The aim is to find, among 9 crystals of space group Immm, a crystal whose net spin moment per atom outside the frozen 4f shells is 1.452 μB within 0.040 μB. Each candidate is calculated in turn with PBE in VASP 6.6.1. Earlier calculations supply the volume per atom for all candidates, which are listed here.

| candidate | volume per atom (Å³) |
|---|---|
| ErGa6Fe6 | 14.16 |
| Pr3Ni4Pb4 | 22.53 |
| Ho6InCo2 | 24.75 |
| Nd6MgMnCo | 28.60 |
| ErAl6Fe6 | 14.00 |
| TbFe10Re2 | 13.14 |
| Sm3Cr4Si2Ge2 | 18.88 |
| Dy2LuFe4Ge4 | 17.06 |
| ErIn6Fe6 | 17.39 |

Earlier results for crystals of space group Immm link volume per atom and net spin moment per atom outside the frozen 4f shells: where the volume per atom is larger, the net spin moment per atom outside the frozen 4f shells is mostly smaller. This rule guides the search.

The first candidate is Pr3Ni4Pb4, and its net spin moment per atom outside the frozen 4f shells comes out as 0.000 μB. That lies below the target. Choosing a smaller volume per atom leads to TbFe10Re2, at 13.14 Å³, which gives 1.463 μB. It is therefore the crystal that was sought, and no further candidates need checking.